At what pressure does NbWO5 (I4mm) have a volume per atom of 17.91 Å³, within 0.04 Å³? Calculations with PBEsol in VASP answer this. Runs exist for 0, 1.5, 3, 4.5 and 6 GPa only.

The search begins at 0 GPa, with a result of 18.31 Å³.

So far the result is too high, and pressure lowers the volume per atom. The search therefore moves to 3 GPa, which gives 17.92 Å³.

With that, the result lies within the tolerance, and the search stops after two runs.